The question is which of 12 crystals that contain strontium has a formation energy of −1.667 eV/atom, within 0.050 eV/atom. The formation energy is calculated for one candidate at a time with HSE06 in the unnamed plane-wave code.

The volume per atom of each candidate, known from earlier calculations, is listed in the table below.

```
candidate         structure  volume per atom (Å³)
SrSc2ZrO6            P4/mmm                  12.5
SrTiO3               I4/mcm                  11.8
SrZrAl2O6               R32                  10.2
SrRuO3               I4/mcm                  11.9
SrPbO3               I4/mcm                  14.6
SrSc2TiO6            P4/mmm                  12.4
SrSiO3     cubic perovskite                   9.7
Sr2TiSnO6              I4/m                  12.5
SrSnO3                 Pnma                  13.2
SrTaO3               I4/mcm                  13.0
SrSnO3               I4/mcm                  13.2
SrSc2HfO6            P4/mmm                  12.5
```

Previous calculations on crystals that contain strontium mostly show a higher formation energy for those with a larger volume per atom. The search was guided accordingly.

1. First, SrZrAl2O6 is tried, giving −3.108 eV/atom.
2. With the result below the target, SrSnO3 (Pnma) is calculated next, as its volume per atom of 13.2 Å³ is larger. This yields −2.275 eV/atom.
3. Too low a value is found, so the search moves to a larger volume per atom. For SrPbO3, with 14.6 Å³, −1.672 eV/atom is obtained.

With this, the sought crystal is found, and no further candidates were calculated.